Which of the crystals of space group Pmmm has the wanted Debye temperature

Using PET-OMat-S in UPET 0.3.1, candidates among 17 crystals of space group Pmmm are calculated one by one until one has a Debye temperature within 10.00 K of 201.87 K. Each candidate's mean atomic mass is listed here:

```
candidate    mean atomic mass (u)
TiAlCoAg                       60
TiTaCu2                        89
FeNiPt2                       126
YSc2AlN4                       33
KHf2FeO6                       55
CoAgPdPt                      117
MnFe2Ni5Ir4                   102
Ta3Nb3W2                      149
YSc2GaN4                       38
CoNiPdRu                       81
Zr5HfN6                        60
TaCoAgRu                      112
FeCoPd2                        82
Ti2V2PdSi3                     49
FeCo2Ni                        58
HfTi2TaO8                      49
YSc2InN4                       44
```

Among crystals of space group Pmmm, a higher mean atomic mass has mostly gone with a lower Debye temperature in earlier results, so the search uses this as a guide. The first candidate is TiAlCoAg, with a Debye temperature of 355.40 K. That is too high, so a crystal with a higher mean atomic mass comes next: MnFe2Ni5Ir4, with a mean atomic mass of 102 u. It gives 402.96 K. This is a step in the wrong direction: MnFe2Ni5Ir4 does not follow the rule of thumb, showing that mean atomic mass is not the only factor. The search continues. To bring the value down, FeNiPt2 is taken next, since its mean atomic mass is higher (126 u). The result is 375.12 K. Above the target: a higher mean atomic mass is needed, and Ta3Nb3W2, at 149 u, gives 197.22 K. This is the crystal that was looked for, so the search ends here.